We look among 9 crystals of space group P-4m2 that contain phosphorus for one with a formation energy of -0.16 eV/atom, within 0.02 eV/atom. The candidates are calculated one after the other with PET-OMat-S+D3(BJ), using UPET. The candidates, with their known mean atomic mass, are listed in the following table.

| candidate | mean atomic mass (u) |
|---|---|
| Ga2SbP | 73.0 |
| Al3CuP2Se2 | 45.5 |
| Al4AsP3 | 34.5 |
| AlInP2 | 50.9 |
| GaIn5P6 | 69.1 |
| AlGaIn2P4 | 56.3 |
| ZrTiCo2P2 | 53.2 |
| Ga4Sb2AsP | 78.5 |
| Ga3InP4 | 56.0 |

Since earlier results for crystals of space group P-4m2 that contain phosphorus show the formation energy mostly to be higher when the mean atomic mass is higher, the candidates are chosen with this in mind. The first candidate is AlGaIn2P4, whose formation energy comes out as -0.33 eV/atom. Since the value falls short of the target, the next candidate should have a higher mean atomic mass. This is GaIn5P6, at 69.1 u, which yields -0.21 eV/atom. Assuming a straight line through the last two results gives an estimated mean atomic mass of 74.4 u. Of the candidates still open, Ga2SbP, with 73.0 u, is closest. It gives -0.18 eV/atom. This is the crystal that was sought, so the search stops after three runs.